The question was at which share of Ta replaced by Nb TaC (rock salt) would have a mean nearest-neighbour distance of 2.2305 Å, to within 0.0009 Å. Calculations with PBE in CP2K were used to answer it. We were able to run the calculations at 0, 25, 50, 75 and 100 % and at no other settings.

The first run, at 50 %, gave 2.2394 Å. The value was above the target. Since one run could not show the direction, a second run was made at 75 %, which gave 2.2443 Å.

A linear estimate based on the last two runs gave about 5 %. The run at the nearest available setting, 0 %, gave 2.2302 Å. The result was within the tolerance, and the search ended here after three runs.